The question: which of 11 crystals of space group R3m has an effective hole mass of 0.129 mₑ, within 0.030 mₑ? The effective hole mass is calculated with PBE in SIESTA, one candidate at a time.

For each candidate, earlier calculations provide the minimum direct gap. These values are collected below.

```
candidate    minimum direct gap (eV)
Ge4SnTe4S                      0.689
Ga5In2P7                       0.797
Zn4CdS5                        1.723
Sc3AlGaN5                      1.561
MgZn4O5                        1.107
KLiTa2O6                       2.582
HfSiGe4N8                      1.319
Al4SbAs3                       0.715
Ga3AlN4                        1.971
Al2Ga5As5P2                    0.647
GeSnN2                         1.369
```

Earlier results for crystals of space group R3m show a trend. Those with a larger minimum direct gap mostly have a larger effective hole mass. We use this to guide the choice.

We start with KLiTa2O6. The result is 1.554 mₑ.

Too high. The next choice is Al2Ga5As5P2, whose minimum direct gap is smaller, at 0.647 eV. Its result is 0.128 mₑ.

This crystal is the one sought. The search took two runs.